For Si2Ge9Sn (P3m1), the question is which biaxial strain in the (0001) plane gives a density of 4.82 g/cm³, with a tolerance of 0.01 g/cm³. The runs use GFN1-xTB in tblite. Calculations are available only at -2.4, -1.2, 0, +1.2 and +2.4 %.

The search begins at 0 %, which gives 4.68 g/cm³.

The value found up to this point is too low. Stretching a crystal usually lowers its density, so the search moves to -2.4 %, where the result is 4.82 g/cm³. Since the value is now within the tolerance, no further runs are needed. The search took two runs in all.